This entry searches 12 crystals of space group P3m1 that contain nitrogen for one whose band gap is 0.5 eV to within 0.1 eV. Candidates are calculated one after another with G0W0@PBE, using VASP 6.6.1. The crystal structures used here had been relaxed beforehand with r2SCAN. The candidates are listed below together with their known mean atomic mass.

\begin{tabular}{lr}
\hline
candidate & mean atomic mass (u) \\
\hline
InBN2 & 38.4 \\
ScIn2BN4 & 42.7 \\
Ga3AlN4 & 36.5 \\
In3BN4 & 51.4 \\
MgSiN2 & 20.1 \\
Ga3InN4 & 47.5 \\
AlB2PN2 & 17.9 \\
AlBN2 & 16.5 \\
ScAlN2 & 25.0 \\
GaBN2 & 27.1 \\
Al5InN6 & 27.8 \\
GaB2PN2 & 25.1 \\
\hline
\end{tabular}

Earlier results for crystals of space group P3m1 that contain nitrogen point to a tendency for the band gap to be smaller when the mean atomic mass is higher, and the search makes use of this.

1. Starting with ScIn2BN4, the calculation gives 1.3 eV.
2. To bring the result down, a crystal with a higher mean atomic mass is needed, and Ga3InN4, with a mean atomic mass of 47.5 u, gives 1.5 eV.
3. The rule of thumb fails for Ga3InN4, whose result lies further from the target than before. Evidently the mean atomic mass is not the only factor, and the search proceeds. To bring the result down, a crystal with a higher mean atomic mass is needed, and In3BN4, with a mean atomic mass of 51.4 u, gives 0.5 eV.

With this the result falls inside the tolerance, which identifies the crystal that was looked for.